Goal: a volume per atom of 28.41 Å³ for SrCaMg4 (P6_3mc), within 0.08 Å³, by choosing the biaxial strain in the (0001) plane. Method: PBEsol, run in VASP. Only the settings -4.5, -3, -1.5 and 0 % are open to us.

The starting point is 0 %. There the value is 29.00 Å³.

At this point the value is too high. A known fact helps here: stretching a crystal usually gives it more volume. It points the search toward -3 %. The value for -3 % is 27.94 Å³.

Draw a straight line through the last two results. It meets the target near -1.7 %. We run the nearest setting, -1.5 %, and get 28.43 Å³.

At -1.5 % the result is 28.43 Å³, close enough to 28.41 Å³. We stop here, after three runs.